A crystal with a band gap of 1.970 eV, to within 0.100 eV, is to be found among 15 crystals that contain calcium. Each candidate is calculated in turn with LDA in ABINIT 10.8.3. Relaxation of the crystal structures had been carried out with r2SCAN in advance. The candidates are listed below together with their known mean atomic mass.

| candidate | structure | mean atomic mass (u) |
|---|---|---|
| Ca2AuP | Heusler | 77.03 |
| CaNbVO6 | Cm | 31.10 |
| CaTiPb2O6 | P4mm | 59.83 |
| CaMgSnPBr3 | Pmmm | 64.83 |
| CaZnO2 | P-4m2 | 34.36 |
| CaNbVO6 | P-1 | 31.10 |
| Ca4P2O | I4/mmm | 34.04 |
| Ca2AgSb | Heusler | 77.45 |
| CaWO4 | I4_1/a | 47.99 |
| CaAgAs | P-62m | 74.29 |
| CaWO3 | cubic perovskite | 54.38 |
| CaSiAsP | I2_12_12_1 | 43.51 |
| CaTi2PbO6 | P4mm | 43.90 |
| CaWSe4 | I4_1/a | 89.97 |
| Ca5Se4S | Immm | 54.83 |

Earlier results for crystals that contain calcium show that those with a higher mean atomic mass mostly have a smaller band gap. This was used to guide the choice of candidates.

CaWO4 is calculated first. A band gap of 4.003 eV is obtained.

Since the value is too high, a candidate with a higher mean atomic mass is chosen. Ca2AgSb (77.45 u) gives 0.000 eV.

A straight line through the last two results puts the target at a mean atomic mass of about 62.95 u. Of the remaining candidates, CaMgSnPBr3 comes closest with 64.83 u, and it gives 0.000 eV.

With the result too low, Ca5Se4S is taken next, as its mean atomic mass of 54.83 u is lower. It gives 1.923 eV.

The target 1.970 eV is thereby met, so this crystal was taken as the one looked for.